**Screening of crystals of four elements for a given volume per atom**

This report covers a search among 11 crystals of four elements for a volume per atom of 10.92 Å³ within 0.40 Å³. Each candidate is calculated separately with r2SCAN+rVV10 in the unnamed plane-wave code.

The mean atomic mass is already known for all candidates and is listed as follows.

| candidate | mean atomic mass (u) |
|---|---|
| Ni6Cu2PdSn3 (P-3m1) | 78.5 |
| Ni2Pt2SiGe (Cm) | 101.4 |
| Pd2Pt2SiGe (Cm) | 117.3 |
| SiSn2PbO8 (P2) | 50.1 |
| AlInCu2O4 (P-3m1) | 41.6 |
| CaSn2PbO6 (P4/mmm) | 58.1 |
| MgZn2Cd3O6 (P31m) | 49.0 |
| Sr2NbBiO6 (Amm2) | 57.3 |
| Ga2GeSb2S7 (P3m1) | 56.7 |
| Mg4HfTiO8 (C2/m) | 32.3 |
| HfGe2SnO6 (P4/mmm) | 53.8 |

Among crystals of four elements, a higher mean atomic mass has mostly gone with a larger volume per atom in earlier results, and the search uses this to choose the next candidate.

1. The search begins with MgZn2Cd3O6, for which the result is 13.79 Å³.
2. Above target. The next candidate, Mg4HfTiO8, has a lower mean atomic mass of 32.3 u and returns 11.13 Å³.

This is the crystal that was looked for, and the search ends.